The exercise asked at which strain along [100] under uniaxial stress the uniaxial stress of Ta3N5 (Cmcm) reached 4.26 GPa, within 0.80 GPa. Calculations with PBEsol in VASP were used to answer it. Only -3, -1.5, +1.5 and +3 % were open to calculation, so the answer had to be chosen from among these values.

Starting at -3 %, we found -7.82 GPa. Given a value that was too low, and given that more stretching needs more tensile stress, the search moved to -1.5 %. The calculation returned -3.96 GPa. A straight line through the last two runs reached the target at about +1.7 %. The nearest available setting was +1.5 %, which gave 4.07 GPa. With the result inside the tolerance around the target of 4.26 GPa, the search finished after three runs.